Exercise: adjusting the pressure to set the mean nearest-neighbour distance of TaVO5 (I4mm)

Using Quantum ESPRESSO 7.5 with PBEsol, we search for the pressure at which the mean nearest-neighbour distance of TaVO5 (I4mm) equals 1.762 Å within 0.003 Å. Calculations are possible at 0, 4, 8 and 16 GPa, but not at any setting in between.

Starting at 0 GPa, we obtain 1.794 Å. The value so far is too high. Since pressure usually brings the atoms closer together, the next setting should be 4 GPa, which gives 1.778 Å. A linear estimate from the last two runs puts the target at about 8.0 GPa. The nearest setting we can use is 8 GPa, giving 1.764 Å. This result is close enough to the target, so no further runs are needed.